## TiCu (P4/nmm): finding the pressure that gives the wanted melting point

The task: find the pressure at which TiCu (P4/nmm) has a melting point of 1271 K, within 10 K. We use PBEsol in VASP for each run. A machine-learned potential gave a first melting point, which was then corrected to PBEsol. Pick from 0, 3, 6 and 12 GPa. Those are the only settings we can run.

Our first setting is 0 GPa. It gives 1173 K. Since the first setting was at the end of the list and gave a value that is too low, the remaining settings all lie on one side. We take 6 GPa. The result is 1314 K. Draw a straight line through the last two results. It hits the target near 4.2 GPa. We run at 3 GPa, the closest setting we have, and get 1275 K. Good, that is within the tolerance. No more runs are needed.